Screening crystals that contain niobium by their volume per atom

Here 11 crystals that contain niobium are checked one at a time for a volume per atom of 13.16 Å³, to within 0.20 Å³, using PET-MAD-S 1.6 in UPET.

For guidance, here is the known mean atomic mass of each candidate.

```
candidate	structure	mean atomic mass (u)
TaNbP2	P-6m2	84
Nb2W3	I4/mmm	147
NbAl4Mo	P2	49
Hf3Nb2WN6	Cmmm	82
NbMoN2	P-31m	54
K2TaNbO6	Fm-3m	45
HfNb2VC4	R3m	58
NbVBC	R3m	42
SrNbO3	cubic perovskite	46
NbRu11	R32	100
HfNb2C	P6_3/mmc	94
```

The choice is guided by earlier results for crystals that contain niobium. There, crystals with a higher mean atomic mass mostly had a larger volume per atom.

1. We start with TaNbP2 and get 15.84 Å³.
2. Since the result is too high, we turn to NbAl4Mo, which has a lower mean atomic mass (49 u). It gives 15.91 Å³.
3. This time the mean atomic mass misled, and the result for NbAl4Mo moved away from the target. The search goes on. Since the result is too high, we turn to NbVBC, which has a lower mean atomic mass (42 u). It gives 10.63 Å³.
4. The linear estimate is a mean atomic mass of about 45 u. K2TaNbO6, whose mean atomic mass is 45 u, comes nearest and gives 12.79 Å³.
5. The value falls short, so we pick SrNbO3, with a higher mean atomic mass of 46 u. Its result is 13.18 Å³.

This crystal meets the target, and we stop.